Selecting one of the crystals of four elements by its formation energy

In this section, 12 crystals of four elements were searched for one with a formation energy of -2.42 eV/atom to within 0.09 eV/atom. The runs were made one after another with PBEsol in CP2K. The table below lists the mean nearest-neighbour distance of the candidates, taken from earlier calculations.

```
candidate    structure  mean nearest-neighbour distance (Å)
Na3Cr3GeO8        P2/m                               2.0441
AlInAsP     I2_12_12_1                               2.4585
Zr2Ti2CN3         R-3m                               2.2029
ZnAg2SnTe4        Ama2                               2.6930
HfVMo2N4          Pmm2                               2.1143
TaCo3Ru3W         P4mm                               2.5737
Sr2TiPbO6         P4mm                               2.1108
HfSnPb2O6         P4mm                               2.1491
ZrTi2Pb3O9          Pm                               2.0402
Zn5Te2Se2S         R3m                               2.4548
Hf2TiGeO8         P2/m                               1.9676
CsSnI2Br          Pmmm                               3.2686
```

Earlier results for crystals of four elements had shown that those with a larger mean nearest-neighbour distance mostly had a higher formation energy, and this guided the choice.

The search began with AlInAsP, which gave -0.35 eV/atom. This was too high, so a crystal with a smaller mean nearest-neighbour distance was taken next: Hf2TiGeO8, whose mean nearest-neighbour distance was 1.9676 Å. It gave -2.99 eV/atom. By a linear estimate through the last two results, the target lay at a mean nearest-neighbour distance of about 2.0736 Å. Of those not yet calculated, Na3Cr3GeO8, at 2.0441 Å, came closest. It gave -1.97 eV/atom. As the value was above the target, ZrTi2Pb3O9 was calculated next, having a smaller mean nearest-neighbour distance, 2.0402 Å. It gave -2.45 eV/atom. This crystal matched the target, and the search was complete after four runs.